A target band gap among crystals that contain sulfur

To find which of 8 crystals that contain sulfur has a band gap of 0.9 eV within 0.1 eV, we run BLYP calculations in SIESTA, one candidate at a time. The geometries were taken from an earlier relaxation carried out with LDA.

For guidance, the table below gives the known mean atomic mass of every candidate.

```
candidate	mean atomic mass (u)
MgZnCd4Se3S3 (Pm)	72.70
IrWS (Pmn2_1)	136.04
MgZnCd4SeS5 (Pm)	64.88
MgZnCd4S6 (Pm)	60.97
IrPS (Pmn2_1)	85.08
IrBiS (Pmn2_1)	144.42
IrAsS (Pmn2_1)	99.73
MgZnCd4Se5S (Pm)	80.52
```

For crystals that contain sulfur, a higher mean atomic mass has mostly gone along with a smaller band gap in earlier results. That trend guides which candidate to try. First up is IrPS, which gives 1.3 eV. That is too high, so we turn to a crystal with a higher mean atomic mass: IrAsS, whose mean atomic mass is 99.73 u. It gives 0.9 eV. This crystal fits the target of 0.9 eV, which ends the search.